The question here is which of 10 films that contain tin has a surface energy of 0.259 J/m², within 0.030 J/m². I calculated the surface energy for one candidate at a time with PET-OMat-S in UPET 0.3.1. I list below the mean nearest-neighbour distance of the candidates, as known from earlier calculations.

| candidate | crystal structure | film | mean nearest-neighbour distance (Å) |
|---|---|---|---|
| PdSn(010) | Pnma | 7.9 Å | 2.6799 |
| SnSb(100) | I-4m2 | 15.1 Å | 3.0488 |
| Si4Ge2SnC3(100) | I-4m2 | 6.9 Å | 2.0143 |
| Nb2CoCuSn2(11-20) | P3m1 | 8.7 Å | 2.5538 |
| Si3GeSnC3(11-20) | P3m1 | 5.1 Å | 1.9235 |
| CoAgSn2(100) | Pmn2_1 | 7.8 Å | 2.6150 |
| AgPd2Sn2(11-20) | P3m1 | 6.7 Å | 2.7250 |
| CdMoSnO6(11-20) | P312 | 5.3 Å | 1.8937 |
| SnAs(110) | rock salt | 4.0 Å | 2.7378 |
| SiGeSn2(010) | Fmm2 | 10.5 Å | 2.6465 |

Earlier results for films that contain tin show that those with a larger mean nearest-neighbour distance mostly have a lower surface energy, and I used this to guide the choice. A first calculation for Si4Ge2SnC3(100) gave 1.140 J/m². With the result too high, a larger mean nearest-neighbour distance was called for, and SnSb(100) (3.0488 Å) came next, giving 0.255 J/m². That places the crystal within the tolerance, and the search among the candidates ended there.